# Lattice parameter b of CS2 (Pnma) versus pressure: search for a target value

Target: a lattice parameter b of 6.3635 Å for CS2 (Pnma), within 0.0200 Å. The pressure is varied, and each run is calculated with HSE06+D3 in VASP. Calculations are available only at 0, 0.5, 1, 1.5 and 2 GPa.

Starting at 1.5 GPa, the result is 6.3130 Å. Because pressure usually shortens the lattice parameters, a value that is too low points to the next setting, 0.5 GPa. It gives 6.5945 Å. The results at 0.5 GPa and 1.5 GPa bracket the target. A run at 1 GPa, between them, gives 6.4284 Å. The target of 6.3635 Å lies between the results for 1 GPa and 1.5 GPa, which are neighbouring settings, yet neither result is within tolerance. The search ends without a match. The nearest result, 6.3130 Å, comes from 1.5 GPa. Linear interpolation places the target at about 1.28 GPa.